**Finding the biaxial strain in the (001) plane that gives ZrTa6C7 (C2/m) a set mean nearest-neighbour distance**

Target: a mean nearest-neighbour distance of 2.2536 Å for ZrTa6C7 (C2/m), within 0.0010 Å. Calculations with r2SCAN in VASP 6.6.1 search over biaxial strain in the (001) plane. The search is limited to runs at 0, +1, +2 and +3 %.

At +1 %, the result is 2.2360 Å. Because stretching a crystal usually moves its atoms apart, a value that is too low points to +2 %. That setting gives 2.2449 Å. A straight line through the last two runs reaches the target at about +3.0 %. The nearest available setting, +3 %, gives 2.2532 Å. The result lies within tolerance, and the search is complete after three runs.